**Search among crystals that contain sulfur for a chosen effective hole mass**

The aim is to find, among 12 crystals that contain sulfur, a crystal whose effective hole mass is 0.588 mₑ to within 0.020 mₑ. The effective hole mass was computed with PBE+D3 in GPAW 26.7.0, one candidate at a time. We did not relax the structures again. They had already been relaxed with PBE+D3(BJ). Earlier calculations give the minimum direct gap of every candidate. These values are collected in the table below.

```json
[
  {"candidate": "Ga4In4Se5S3", "structure": "P3m1", "minimum direct gap (eV)": 0.6},
  {"candidate": "GaIn2Se2S", "structure": "Cm", "minimum direct gap (eV)": 0.4},
  {"candidate": "BiSBr", "structure": "Pnma", "minimum direct gap (eV)": 2.0},
  {"candidate": "GaIn3Se3S", "structure": "P3m1", "minimum direct gap (eV)": 0.4},
  {"candidate": "Al6Se5S", "structure": "Cm", "minimum direct gap (eV)": 1.6},
  {"candidate": "GaInS2", "structure": "R3m", "minimum direct gap (eV)": 0.9},
  {"candidate": "In6Se5S", "structure": "Cm", "minimum direct gap (eV)": 0.4},
  {"candidate": "Ga3InSe3S", "structure": "P3m1", "minimum direct gap (eV)": 0.7},
  {"candidate": "Ga6Se5S", "structure": "Cm", "minimum direct gap (eV)": 0.9},
  {"candidate": "In2SeS", "structure": "R3m", "minimum direct gap (eV)": 0.5},
  {"candidate": "In4Se3S", "structure": "Cm", "minimum direct gap (eV)": 0.4},
  {"candidate": "CdSnS2", "structure": "R3m", "minimum direct gap (eV)": 0.7}
]
```

The choice is guided by earlier results for crystals that contain sulfur: those with a larger minimum direct gap mostly also have a larger effective hole mass.

For the first candidate, GaIn3Se3S, the calculation yields an effective hole mass of 0.148 mₑ.

Since the result is too low, we moved to a larger minimum direct gap and calculated Al6Se5S (1.6 eV), obtaining 0.449 mₑ.

The value lies below the target. A crystal with a larger minimum direct gap is therefore next: BiSBr, whose minimum direct gap is 2.0 eV. It gives 0.729 mₑ.

We ended the search at this point. Both the values obtained so far and the rule used to pick candidates indicate that the wanted crystal should have a minimum direct gap between 1.6 eV and 2.0 eV. No candidate left untried lies in this window. The nearest value came from Al6Se5S (0.449 mₑ).